For LaMnAu2 (P4/mmm), we look for the biaxial strain in the (001) plane at which the density of states near the Fermi level equals 0.629 states/eV per atom within a tolerance of 0.004 states/eV per atom. The answer is found by running PBEsol calculations in GPAW 26.7.0 at several settings. Runs can be carried out at -1, 0, +1 and +2 % and at no other settings.

The search begins at 0 %, where the result is 0.644 states/eV per atom.
The value is above the target. Since one run alone does not tell in which direction to go, a second one follows at +2 %, giving 0.707 states/eV per atom.
Since the previous step led away from the target, the setting is changed the other way, to -1 %, where the value is 0.626 states/eV per atom.
This is within the tolerance of the target, so the search ended here after three runs.
By interpolation between the calculated points, the value would be exactly 0.629 states/eV per atom at about -0.83 %.